At which pressure does the mean nearest-neighbour distance of Sc (hcp) reach 3.2201 Å, within 0.0040 Å? revPBE calculations in GPAW 26.7.0 answer this. Calculations are available only at 0, 1.5, 3 and 4.5 GPa.

At 0 GPa, the starting point, the result is 3.2486 Å. So far the value is too high. It is known that pressure usually brings the atoms closer together. Accordingly 3 GPa is tried next and yields 3.1891 Å.

A straight line through the last two runs reaches the target at about 1.4 GPa. The nearest available setting, 1.5 GPa, gives 3.2174 Å. This is within the tolerance of the target, and the search ends after three runs.